A mean nearest-neighbour distance of 2.3023 Å, within 0.0010 Å, is targeted for Co2NiSi6 (I4/mmm) by varying the biaxial strain in the (001) plane. All runs were made in UPET with PET-OMat-S. Calculations can be carried out at -2.4, -1.2, 0, +1.2 and +2.4 % only.

The first run, at 0 %, gives 2.3127 Å.

The value so far is too high. Since stretching a crystal usually moves its atoms apart, the next run uses -2.4 %, which gives 2.3016 Å. The result is close enough to the target of 2.3023 Å, and two runs were needed in total.